### Young's modulus as a criterion for choosing among crystals of space group Pm that contain nitrogen

For 13 crystals of space group Pm that contain nitrogen, the Young's modulus is not yet known. The crystal that reaches 168.7 GPa, within 10.0 GPa, is located by calculating the candidates successively with PET-OMat-S in UPET. Earlier calculations provide the formation energy for every candidate. These values are given in the following table.

| candidate | formation energy (eV/atom) |
|---|---|
| Ta2WCN2 | -0.62 |
| Al2Ga4As5N | -0.35 |
| Ta2Nb2V2C5N | -0.21 |
| GaIn2N3 | -0.10 |
| AlIn7Sb2N6 | 0.07 |
| ScZnAlSnN4 | -0.73 |
| TaNb7C2N2 | -0.67 |
| ScIn3N4 | -0.39 |
| Al3Ga3In2N8 | -0.67 |
| Hf2Nb2CN3 | -1.29 |
| GaIn5N6 | -0.03 |
| GaIn3Sb3N | 0.05 |
| V3Ga3N8 | -0.47 |

Among crystals of space group Pm that contain nitrogen, a higher formation energy has generally gone together with a lower Young's modulus in earlier results, and the search makes use of this.

The search begins with GaIn5N6. Its Young's modulus is calculated to be 156.6 GPa. Since the value is too low, GaIn2N3 is calculated next, its formation energy (-0.10 eV/atom) being lower. The result is 173.4 GPa. This crystal therefore meets the requirement, and the search ends.